Calculations with PBE in VASP are used to find the biaxial strain in the (110) plane at which the density of InPt5P (P4/mmm) matches 16.27 g/cm³, with a tolerance of 0.02 g/cm³. Runs were possible at -1, -0.5, 0, +0.5 and +1 % only, and the discussion below is confined to these settings.

At 0 %, the initial calculation yields a value of 16.48 g/cm³. At +0.5 %, the calculation gives 16.38 g/cm³. This setting was selected because the preceding value was too high and because stretching a crystal usually lowers its density. Linear estimation from the two latest runs suggests a setting of about +1.05 %. The nearest available choice, +1 %, is calculated next and yields 16.27 g/cm³. The result agrees with the target of 16.27 g/cm³ to within the tolerance, so no further runs are required.